We search 15 crystals that contain aluminium for one whose minimum direct gap equals 0.5 eV within 0.1 eV. Each candidate requires a calculation with rVV10, carried out in the unnamed plane-wave code.

For each candidate, the formation energy has already been calculated. These values are collected in the following table.

```
candidate    structure  formation energy (eV/atom)
AlBP2             Amm2                       0.085
AlB2N3            C2/m                      −1.000
AlN           wurtzite                      −1.528
AlN            WC type                      −0.638
AlN        zinc blende                      −1.508
AlB5P6           P-62m                       0.030
BaAlSiH           P3m1                      −0.489
AlBN2            P-3m1                      −0.518
AlB2As3           Amm2                       0.384
AlB2Sb3           Amm2                       0.758
Zn2Al2Se5        P-3m1                      −0.653
Al2B2AsN3         Pmm2                      −0.453
AlGa2BP4          Pmm2                       0.129
AlB2PN2           Amm2                      −0.514
AlBN2             Amm2                      −0.884
```

For crystals that contain aluminium, earlier results indicate that a higher formation energy mostly goes with a smaller minimum direct gap, and the choice of candidates is guided by this.

Starting with AlB2As3, the minimum direct gap is found to be 0.8 eV.

Too high. We move to a higher formation energy and take AlB2Sb3, whose formation energy is 0.758 eV/atom. The result is 0.5 eV.

Since this is within the tolerance, this crystal is the one that was looked for.